Adjusting strain along the line at right angles to a shortest lattice vector under uniaxial stress to set the minimum direct gap of GeSe (single layer)

For GeSe (single layer), the strain along the line at right angles to a shortest lattice vector under uniaxial stress giving a minimum direct gap of 1.301 eV, within 0.009 eV, was sought. The runs used HSE06 in VASP 6.6.1. The geometries used here came from an earlier relaxation with PBEsol. Runs were available for -2, -1, 0, +1 and +2 %, and only for these.

Starting at +2 %, the calculation returned 1.348 eV. The first run used a setting at one end of the range and gave a value that was too high. The search therefore moved to the only side left and tried 0 %, which gave 1.256 eV. Taking a straight line through the previous two runs, the target lay at about +1.0 %. +1 % was the nearest setting available and gave 1.305 eV. With this the target of 1.301 eV was met within the tolerance, and the search stopped.